# Selecting one of the films with (110) faces by its ionisation energy

Which of 10 films with (110) faces has an ionisation energy of 5.3 eV, within 0.1 eV? The ionisation energy is calculated for one candidate at a time, with PBE in Quantum ESPRESSO 7.5. The table lists the candidates with their band gap. The values come from earlier calculations.

```
candidate       crystal structure                    film  band gap (eV)
TiSnS4(110)                  Imma                   7.6 Å           0.62
K3GaP2(110)                  C2/c                  21.8 Å           1.13
Zr2Sn3O10(110)                  –  7 Å, Zr at the surface           1.88
Na2ClF(110)                P4/mmm                  13.3 Å           4.97
Y2Si2SO6(110)                   –  11 Å, S at the surface           4.22
SiCO4(110)                 C222_1                  13.5 Å           3.16
Ba2YNbO6(110)               Fm-3m                   9.0 Å           2.31
CsI(110)                rock salt                  13.9 Å           3.39
MgO(110)                rock salt                   4.5 Å           1.25
ScAuSn(110)          half-Heusler                   4.6 Å           0.38
```

Earlier results for films with (110) faces suggest a rule. A larger band gap mostly comes with a higher ionisation energy. Candidates were chosen with this in mind.

Y2Si2SO6(110) is calculated first. Its ionisation energy comes out as 6.6 eV. This is too high. A crystal with a smaller band gap is next. This is SiCO4(110), with a band gap of 3.16 eV. It gives 8.6 eV. The result for SiCO4(110) moved away from the target. This goes against the rule of thumb. The band gap is not all that counts. The search continues. Being above the target, this result leads us to ScAuSn(110), which has a smaller band gap of 0.38 eV. The calculation returns 4.1 eV. From the last two results, a linear estimate gives a band gap of about 1.12 eV. The next candidate is K3GaP2(110), with 1.13 eV. It gives 3.5 eV. The value for K3GaP2(110) moved away from the target, against expectation. The band gap is therefore not the whole story. The search goes on. Since the value is too low, the next candidate should have a larger band gap. We take Ba2YNbO6(110), with 2.31 eV, which gives 5.3 eV. This crystal is the one sought. The search needed five runs in total.